This entry records the search for the biaxial strain in the (001) plane at which the in-plane stress of Zr3Ta3Ga4 (Amm2) reaches -4.92 GPa, within 0.40 GPa. Each run is a PBE calculation performed in VASP 6.6.1. Calculations are available only at the following settings: -1.6, -0.8, +0.8 and +1.6 %.

The search begins at +1.6 %, where the result is 4.12 GPa. So far the result is too high. It is known that more stretching needs more tensile stress. The search therefore moves to +0.8 %, which yields 2.14 GPa. The straight line defined by the last two runs meets the target at approximately -2.05 %. The next run is therefore made at -1.6 %, the nearest available setting, giving -4.75 GPa. The deviation from the target is within the tolerance, and the search stops here.